Among 8 crystals of two elements, the search looks for one whose formation energy comes to 1.0112 eV/atom, give or take 0.0400 eV/atom, calculating candidates one by one with SevenNet-l3i5 in SevenNet.

For every candidate, the mean atomic mass is known in advance and given in the following table.

| candidate | structure | mean atomic mass (u) |
|---|---|---|
| ScN | WC type | 29 |
| VS2 | rutile | 38 |
| Hg3W | I4/mmm | 196 |
| Si5Pb3 | C222 | 95 |
| Al2Re | CdI2 type | 80 |
| MnNi2 | I4/mmm | 57 |
| Si9C | I-4 | 26 |
| W3Mo2 | R-3m | 149 |

The choice is guided by a trend seen in earlier results for crystals of two elements: those with a higher mean atomic mass mostly have a higher formation energy as well. To start with, Si9C is calculated and gives 0.0967 eV/atom. Since the value is below the target, the search moves to a crystal with a higher mean atomic mass, namely Si5Pb3 (95 u), which gives 0.3259 eV/atom. The result falls short, which calls for a crystal with a higher mean atomic mass. The choice falls on W3Mo2, at 149 u, and the calculation gives −0.0241 eV/atom. With W3Mo2, the value went the wrong way, which shows that the mean atomic mass is not the only thing that matters. Even so, the search carries on. Being too low, the result points towards a higher mean atomic mass, so Hg3W is tried next. Its mean atomic mass is 196 u, and it yields 0.9861 eV/atom. That is within the tolerance, so this crystal is the one the search was looking for, found after four runs.